**Screening crystals of space group P4/mmm that contain fluorine for a target band gap**

Here we search 13 crystals of space group P4/mmm that contain fluorine for a band gap of 10.06 eV, allowing 0.20 eV either way. Every calculation is an mBJ run in VASP 6.6.1, made for one candidate before moving on. The crystal structures had been relaxed beforehand with PBEsol.

The mean atomic mass of each candidate is already known and is given in the table below.

| candidate | mean atomic mass (u) |
|---|---|
| Cs2NaBiF6 | 61.2 |
| Al2GaF9 | 24.6 |
| Al2InF9 | 28.3 |
| CaMgF4 | 23.4 |
| CsKF2 | 52.5 |
| CsRbF2 | 64.1 |
| CsTlF2 | 93.8 |
| K2NaBiF6 | 42.4 |
| InHF2 | 38.5 |
| Rb2SrZnF6 | 43.8 |
| CsNaF2 | 48.5 |
| Rb2NaBiF6 | 51.7 |
| CsAgF2 | 69.7 |

Among crystals of space group P4/mmm that contain fluorine, a higher mean atomic mass has mostly gone with a smaller band gap in earlier results, and this guides which candidate to try.

The search opens with CsAgF2, which gives 4.13 eV.

To bring the value up, we move to CaMgF4, whose mean atomic mass of 23.4 u is lower. Its result is 10.04 eV.

This crystal is therefore the one we wanted, found after two runs.